# Searching crystals that contain manganese for a wanted density

The aim here is to find, among 12 crystals that contain manganese, one with a density of 13.63 g/cm³ to within 0.20 g/cm³. Each candidate is calculated in turn using PET-OMat-S in UPET 0.3.1.

Each candidate's mean atomic mass is known in advance, as the following table shows.

```
candidate             mean atomic mass (u)
MnFe4Ni2 (R-3m)                       56.5
MnZn3 (Cmmm)                          62.8
Mn2FeCo2Ni2Cu (P4mm)                  58.1
Mn2CoPd (P4/mmm)                      68.8
ScMn6Sn6 (P6/mmm)                     83.6
MnCoRhGe (F-43m)                      72.4
MnFePt6 (Fm-3m)                      160.2
MnCuB8 (C2/m)                         20.5
MnBe3Au3Hg (R3)                      109.2
MnAl2Pt4Ru (R-3m)                    123.8
MnFe2Ni5Ir4 (Pmmm)                   102.4
Mn2Fe3 (Fmmm)                         55.5
```

Earlier work on crystals that contain manganese suggests a helpful rule for them: where the mean atomic mass is higher, the density is mostly higher as well. This guides the choice.

1. We begin with MnCuB8, whose density comes out as 4.36 g/cm³.
2. The value falls short, so we move to MnBe3Au3Hg, with a higher mean atomic mass of 109.2 u, and obtain 12.38 g/cm³.
3. A straight line through the last two results puts the target at a mean atomic mass of about 123.0 u. Of the remaining candidates, MnAl2Pt4Ru (123.8 u) comes closest, and it gives 13.69 g/cm³.

This crystal fits the target of 13.63 g/cm³, which ends the search.